# Finding the biaxial strain in the (001) plane that gives Zn3Cd4Te7 (Imm2) a specified mean nearest-neighbour distance

The task is to find the biaxial strain in the (001) plane at which the mean nearest-neighbour distance of Zn3Cd4Te7 (Imm2) reaches 2.7362 Å, within 0.0007 Å. This is answered by calculations with PBE in VASP 6.6.1. The settings for which runs can be made are limited to -2.4, -1.6, -0.8 and 0 %. Values between or beyond these cannot be calculated.

At −1.6 %, the first calculation yields 2.7411 Å.

The result so far is too high, and since stretching a crystal usually moves its atoms apart, the setting −2.4 % is the appropriate next step. It gives 2.7364 Å.

This is within the tolerance, and the search ends here.